## Finding the biaxial strain in its plane that gives WMoS4 (single layer) the wanted band gap

Goal: find the biaxial strain in its plane that brings the band gap of WMoS4 (single layer) to 1.69 eV, give or take 0.04 eV. Method: PBEsol, code: VASP 6.6.1. The setup allows runs at 0, +1, +2 and +4 % and at nothing in between.

We start at 0 % and get 1.82 eV. Because the first run already used an extreme setting and its value was too high, the search can only move in one direction. We tried +1 % next, which gives 1.69 eV. This is within the tolerance, and the search is complete after two runs.